The aim here is to find, among 11 crystals of space group Pmm2, one with a band gap of 1.313 eV to within 0.100 eV. Each candidate is calculated in turn using LDA in ABINIT. Before these calculations, all structures were relaxed with PBEsol.

Below we list the mean atomic mass, which is already available for all candidates.

| candidate | mean atomic mass (u) |
|---|---|
| BaTi2SnO6 | 44.8 |
| Zr2TiNbSi4 | 54.4 |
| KScTi2O6 | 27.6 |
| HfWO5 | 63.2 |
| NbW3C2N2 | 87.1 |
| BaTi2PbO6 | 53.6 |
| Ga3InP4 | 56.0 |
| NbMo3C2N2 | 54.1 |
| Sr2HfTiO6 | 49.8 |
| NbPb2BiO6 | 81.2 |
| FeCoNiPt | 92.1 |

Among crystals of space group Pmm2, earlier results indicate that the mean atomic mass and the band gap tend to move in opposite directions. This is used to guide the choice.

First up is FeCoNiPt, which gives 0.000 eV. That is too low, so we turn to a crystal with a lower mean atomic mass: HfWO5, whose mean atomic mass is 63.2 u. It gives 0.181 eV. Too low, so a lower mean atomic mass is called for. The next choice is BaTi2SnO6, at 44.8 u, and it yields 1.332 eV. It therefore matches the target of 1.313 eV, and the search is complete.